Which of 8 crystals that contain arsenic has a band gap of 1.90 eV, within 0.07 eV? We calculated the band gap with PBEsol0 in PySCF, one candidate at a time. These calculations were performed on structures relaxed earlier with PBE.

The candidates and their previously known mean atomic mass are as follows.

| candidate | mean atomic mass (u) |
|---|---|
| In4SbAsP2 (Pmm2) | 89.74 |
| Al3InAs4 (Amm2) | 61.93 |
| In2SbAs (P3m1) | 106.58 |
| Al4SbAsP2 (Cm) | 45.82 |
| Al3BiAs2 (P3m1) | 73.30 |
| Al4SbAs3 (Cm) | 56.81 |
| Al2AsP (P-4m2) | 39.96 |
| Al4SbAs3 (Pmm2) | 56.81 |

Earlier results for crystals that contain arsenic show that those with a higher mean atomic mass mostly have a smaller band gap. This trend was used to guide the choice among the candidates.

For In2SbAs, the first candidate, the calculation yields 0.65 eV.

Since the result is too low, Al3InAs4, whose mean atomic mass is lower at 61.93 u, was calculated next, giving 2.42 eV.

A straight line through the two most recent results meets the target at a mean atomic mass near 75.05 u. The nearest remaining candidate, Al3BiAs2 with 73.30 u, gives 1.00 eV.

With the target set at 1.90 eV, the search did not yield a matching crystal. The rule applied throughout, together with the results obtained, constrains the mean atomic mass of the wanted crystal to lie between 61.93 u and 73.30 u. None of the candidates not yet examined falls in this window, and the best approximation remains Al3InAs4, with 2.42 eV.